This record covers a search among 10 films that contain mercury for an ionisation energy of 6.0 eV within 0.1 eV. The ionisation energy of each candidate was calculated individually, using PBEsol in VASP 6.6.1.

Values of band gap for all candidates, taken from previous calculations, were as follows.

| candidate | crystal structure | film | band gap (eV) |
|---|---|---|---|
| MgHg2Te3(100) | I-4m2 | 6.9 Å | 1.06 |
| HgPbTeS(11-20) | R3m | 9.6 Å | 1.12 |
| ZnHgSeS(11-20) | P3m1 | 8.0 Å | 1.29 |
| Zn2CdHgS4(11-20) | P3m1 | 7.9 Å | 1.78 |
| ZnHg4Te4Se(11-20) | R3m | 9.0 Å | 0.74 |
| ZnHgTeSe(11-20) | P3m1 | 12.9 Å | 0.66 |
| HgTe(10-10) | P3_121 | 14.3 Å | 0.28 |
| HgS(110) | zinc blende | 6.2 Å | 0.86 |
| CaHgF4(010) | Cmmm | 11.1 Å | 1.84 |
| HgSe(110) | – | 9 Å, Se at the surface | 0.54 |

Among films that contain mercury, earlier data showed band gap and ionisation energy mostly rising together: a larger band gap usually meant a higher ionisation energy. Candidates were picked accordingly.

Run one was done for ZnHgTeSe(11-20) and gave 5.3 eV.

To bring the value up, a larger band gap was needed. ZnHgSeS(11-20), at 1.29 eV, was calculated and returned 5.7 eV.

A straight line through the last two results put the target at a band gap of about 1.76 eV. Of the remaining candidates, Zn2CdHgS4(11-20) came nearest (1.78 eV) and gave 6.0 eV.

This crystal satisfied the criterion, and the search was closed.